I looked for the biaxial strain in the (0001) plane at which ScAlGaInO6 (R3) has a volume per atom of 10.42 Å³, within 0.04 Å³. The runs used PBE in VASP. We can only run it at -3, -1.5, 0, +1.5 and +3 %.

At 0 %, the result was 10.80 Å³. So far the value is too high. Since stretching a crystal usually gives it more volume, the next setting should be -1.5 %. It gives 10.60 Å³. A linear estimate from the last two runs puts the target near -2.8 %. I used -3 %, the closest setting available. The result was 10.40 Å³. This lies within the tolerance of the target. The search took three runs.

This table sums up the runs above, in order.

| strain (%) | volume per atom (Å³) |
|---|---|
| 0 | 10.80 |
| -1.5 | 10.60 |
| -3 | 10.40 |